# Finding the thickness of a film with (100) faces at which ZnGeN2 (Pna2_1) has the desired surface energy

At what thickness of a film with (100) faces does the surface energy of ZnGeN2 (Pna2_1) reach 1.875 J/m², within 0.010 J/m²? This is determined by calculations with PET-MAD-S 1.6+D3(BJ) in UPET. Runs may be made at 5.4, 8.2, 10.9 and 13.6 Å. No other settings are possible.

Starting at 8.2 Å, the result is 2.047 J/m².

Since the result lies above the target and the direction is not yet known, a second run is made at 5.4 Å, giving 1.875 J/m². The target is 1.875 J/m², and this result falls within the tolerance. The search ends after two runs.